## Finding the pressure that gives TiTa2NbN4 (R3m) the wanted mean nearest-neighbour distance

I want to know at which pressure the mean nearest-neighbour distance of TiTa2NbN4 (R3m) comes to 2.1647 Å, within 0.0009 Å. To find out, I run PBE calculations in the unnamed code. For this question, I am limited to 0, 2, 4, 6 and 8 GPa.

A run at 0 GPa comes first, and it yields 2.1733 Å.

My result is too high at this point. Since pressure usually brings the atoms closer together, the next setting should be 2 GPa. It gives 2.1688 Å.

From the last two runs, a straight line suggests about 3.8 GPa. I take 4 GPa, the nearest available setting, which gives 2.1644 Å.

This is within the tolerance, so the search ends here.